# Screening crystals of space group P3m1 that contain platinum for a target minimum optical phonon frequency

Among 11 crystals of space group P3m1 that contain platinum, we look for a minimum optical phonon frequency of 83.34 cm⁻¹, to within 2.00 cm⁻¹, running SevenNet-0 in SevenNet for one candidate after another. Listed below is the mean nearest-neighbour distance for each candidate, taken from earlier calculations.

\begin{tabular}{lr}
\hline
candidate & mean nearest-neighbour distance (Å) \\
\hline
Mn3Ni2PtSb3 & 2.56 \\
MnFe2Pt & 2.54 \\
Al3NiPtRh & 2.56 \\
Al2NiCuPt & 2.46 \\
Al6NiCuPt2 & 2.48 \\
NiCu2Pt & 2.55 \\
Co3NiPt & 2.38 \\
NiPtRu2 & 2.59 \\
Al2CuPt & 2.50 \\
Al6CoPt3 & 2.50 \\
PtRhRu2 & 2.69 \\
\hline
\end{tabular}

Guiding the choice is a trend from earlier results for crystals of space group P3m1 that contain platinum: those with a larger mean nearest-neighbour distance mostly have a lower minimum optical phonon frequency.

First up: NiPtRu2, with a minimum optical phonon frequency of 52.71 cm⁻¹. Below target, so the search moves to a smaller mean nearest-neighbour distance: Al2NiCuPt at 2.46 Å gives 83.75 cm⁻¹. That matches the target of 83.34 cm⁻¹, so this is the crystal the search was looking for. Total: two runs.